**Setting the mean nearest-neighbour distance of Ga4SbAs3 (Cm) by adjusting the strain along [001] under uniaxial stress**

To find the strain along [001] under uniaxial stress at which the mean nearest-neighbour distance of Ga4SbAs3 (Cm) comes to 2.525 Å (within 0.001 Å), I ran GFN1-xTB calculations in tblite 0.8.0. As for the grid, it covers -1.5, 0, +1.5 and +3 % and nothing in between, since no other settings could be run.

A first run at 0 % yields 2.517 Å. So far the result is too low, and stretching a crystal usually moves its atoms apart. That points to +3 %, and running it gave 2.525 Å. That matches 2.525 Å within tolerance, so the search is done.